Finding the strain along [111] under uniaxial stress at which SiC (zinc blende) reaches the wanted mean nearest-neighbour distance

Goal: the strain along [111] under uniaxial stress at which the mean nearest-neighbour distance of SiC (zinc blende) reaches 1.893 Å, within 0.001 Å. Calculations with PBEsol in Quantum ESPRESSO answer this. Calculations can be run at 0, +1.5, +3 and +4.5 % and at no other settings.

At 0 %, the first run gives 1.886 Å.

So far the result is too low, and stretching a crystal usually moves its atoms apart. The search therefore moves to +1.5 %, giving 1.890 Å.

A straight line through the last two results meets the target at about +2.6 %, so we run at the nearest available setting, +3 %, and get 1.893 Å.

The target, 1.893 Å, is met within tolerance. Search complete.

Summary of all runs so far, in the order they were made:

| strain (%) | mean nearest-neighbour distance (Å) |
|---|---|
| 0 | 1.886 |
| 1.5 | 1.890 |
| 3 | 1.893 |